## Data for Si3SnO8 (Pmmm): density against biaxial strain in the (001) plane

The biaxial strain in the (001) plane at which the density of Si3SnO8 (Pmmm) comes to 4.978 g/cm³, within 0.020 g/cm³, is sought. Calculations were performed with CHGNet 0.3.0 in the chgnet package. No settings other than -2, -1, 0, +1 and +2 % were considered in the calculations.

A first run is made at 0 %. It gives 5.010 g/cm³. The next run used +1 %, which gave 4.923 g/cm³. This setting was chosen on the side indicated by physics, since stretching a crystal usually lowers its density and the preceding value was too high. Although 4.978 g/cm³ is bracketed by the results for 0 % and +1 %, which are neighbouring settings, neither result is close enough to it. No finer setting is available. The best result is 5.010 g/cm³, for 0 %, and linear interpolation puts the target at about +0.4 %.